The question is which of 12 crystals of space group R3 has a formation energy of −1.090 eV/atom, within 0.070 eV/atom. The formation energy is calculated with r2SCAN in GPAW, one candidate at a time.

What is known beforehand is the mean atomic mass of each candidate, as given below.

```json
[
  {"candidate": "CsKGeH6O6", "mean atomic mass (u)": 23.1},
  {"candidate": "Zn3Al2S6", "mean atomic mass (u)": 40.2},
  {"candidate": "TiW", "mean atomic mass (u)": 115.9},
  {"candidate": "MgCdGePbO6", "mean atomic mass (u)": 51.3},
  {"candidate": "In6Ni2CuAg3Au3", "mean atomic mass (u)": 119.0},
  {"candidate": "Zn3Se2S", "mean atomic mass (u)": 64.4},
  {"candidate": "Ag6SbPS6", "mean atomic mass (u)": 70.9},
  {"candidate": "CsKHfH6O6", "mean atomic mass (u)": 30.2},
  {"candidate": "Co3NiSi3Ge", "mean atomic mass (u)": 49.0},
  {"candidate": "CsKPbH6O6", "mean atomic mass (u)": 32.1},
  {"candidate": "TiCo2SnO6", "mean atomic mass (u)": 38.0},
  {"candidate": "CsKSnH6O6", "mean atomic mass (u)": 26.2}
]
```

For crystals of space group R3, earlier calculations indicate that where the mean atomic mass is higher, the formation energy is mostly higher as well. This trend steers the search.

The first candidate is In6Ni2CuAg3Au3, with a calculated formation energy of −0.084 eV/atom.

That is too high, so a crystal with a lower mean atomic mass is chosen next: Ag6SbPS6, whose mean atomic mass is 70.9 u. It gives −0.197 eV/atom.

The value is too high, which points to a lower mean atomic mass. The next choice, CsKHfH6O6 at 30.2 u, yields −1.774 eV/atom.

Following a straight line through the last two results, the target should lie at a mean atomic mass of about 47.9 u. The nearest candidate still available is Co3NiSi3Ge, with 49.0 u, and it gives −0.340 eV/atom.

The last two results, taken on a straight line, point to a mean atomic mass of about 39.2 u, so Zn3Al2S6 is chosen, whose mean atomic mass of 40.2 u is closest among those left. It gives −1.124 eV/atom.

This meets the target of −1.090 eV/atom within the tolerance, so this crystal is the match, after five runs.